We sought, among 10 crystals that contain cobalt, one with a mean nearest-neighbour distance of 2.495 Å, within 0.010 Å. The mean nearest-neighbour distance was calculated for one candidate at a time, using MACE-MPA-0 in MACE 0.3.16. The table below lists the known mean atomic mass of each candidate.

```
candidate           mean atomic mass (u)
Co3NiSi2 (Pm)                         49
CoCu2Pt (P2/m)                        95
Co2Ir (C2/m)                         103
FeCoNi2 (P4/mmm)                      58
La2CoCuSb4 (P-4m2)                   111
GaInCo2Cu2 (P-6m2)                    72
MnFeCoPt (P4mm)                       91
Co2Ni6Si3Ge (P3m1)                    52
CoCu9Pt2 (P4/mmm)                     85
Fe3Co3PtW (P-4m2)                     90
```

For crystals that contain cobalt, earlier results indicate that the mean nearest-neighbour distance is mostly larger where the mean atomic mass is higher. This served as a guide in the search. With La2CoCuSb4 as the first candidate, the mean nearest-neighbour distance is 2.918 Å. Next, FeCoNi2 was chosen for its lower mean atomic mass of 58 u, since the previous value was too high. It yields 2.489 Å. No other candidates were needed, because this crystal meets the target of 2.495 Å within the tolerance.